Share of Zn replaced by Cd required for a target lattice parameter a in MgZnSeS (P3m1)

The aim is to find the share of Zn replaced by Cd at which MgZnSeS (P3m1) has a lattice parameter a of 4.1545 Å, to within 0.0080 Å. Calculations were performed with r2SCAN+D3(BJ)-ATM using the unnamed plane-wave code. The search is restricted to the computed settings, namely 0, 33.3, 66.7 and 100 %.

A first calculation at 33.3 % gives 4.0584 Å. This is below the target. Since one run does not show which direction to take, a second run is made at 100 %, giving 4.1572 Å. As the result falls within the tolerance, the search is complete.